### Search among crystals of three elements for a set effective hole mass

Which of 11 crystals of three elements has an effective hole mass of 2.755 mₑ, to within 0.100 mₑ? Each candidate is calculated in turn with r2SCAN+D3(BJ) in GPAW. These calculations start from structures that had already been relaxed with PBE+D3(BJ).

Each candidate's band gap is already known from earlier work and is given in the table below.

| candidate | structure | band gap (eV) |
|---|---|---|
| SnPbBr6 | R3 | 1.864 |
| CuAgCl2 | P-4m2 | 0.887 |
| CdSnO2 | P4mm | 0.732 |
| AuSbO2 | P4mm | 0.462 |
| Be4I5Br3 | P1 | 4.701 |
| Mg2ZnCl6 | C2/m | 5.361 |
| Sn2Se3S | P-3m1 | 0.806 |
| CdHgI4 | P-4m2 | 1.900 |
| GaIn3Se4 | Pm | 0.704 |
| Na3HI2 | P4/mmm | 4.286 |
| Ga7InSe8 | P3m1 | 1.083 |

For crystals of three elements, previous results suggest that the effective hole mass is mostly larger when the band gap is larger, and the candidates are chosen with this in mind.

1. GaIn3Se4 is tried first and gives 0.199 mₑ.
2. Since this lies below the target, the next candidate is Be4I5Br3, with a larger band gap of 4.701 eV. It gives 2.706 mₑ.

This is the crystal that matches 2.755 mₑ, so the search finishes here.